It is asked which of 9 crystals that contain oxygen has a density of 4.650 g/cm³, within 0.070 g/cm³. The density is calculated with AM05 in SIESTA 5.4.2 for one candidate at a time. The mean atomic mass of each candidate is already known and is listed in the table below.

```
candidate         structure  mean atomic mass (u)
LaAlO3                 Imma                 42.78
Ca6SiSnO2             Fm-3m                 41.93
TaNbO5                 Immm                 50.55
Zn3CdO4               P-43m                 46.57
BaTiO3     cubic perovskite                 46.64
SiGeSn2O8              Cmm2                 38.84
Zn3CdO4                  Pm                 46.57
Ag2PdSnO4             I-4m2                 63.11
MgZn2O3               I-4m2                 33.84
```

Earlier results for crystals that contain oxygen show that those with a higher mean atomic mass mostly have a higher density. This is used to guide the choice of candidates. For the first candidate, Zn3CdO4 (Pm), the calculation gives 5.976 g/cm³. A crystal with a lower mean atomic mass is needed because the last value is too high. The choice falls on SiGeSn2O8 (mean atomic mass 38.84 u), which gives 6.087 g/cm³. For SiGeSn2O8, the result departs from the target instead of approaching it. The mean atomic mass therefore cannot be the sole guide, and the search goes on. A crystal with a lower mean atomic mass is needed because the last value is too high. The choice falls on MgZn2O3 (mean atomic mass 33.84 u), which gives 4.696 g/cm³. Since this value lies within the tolerance, the crystal is identified as the one that was sought, three runs having been made in all.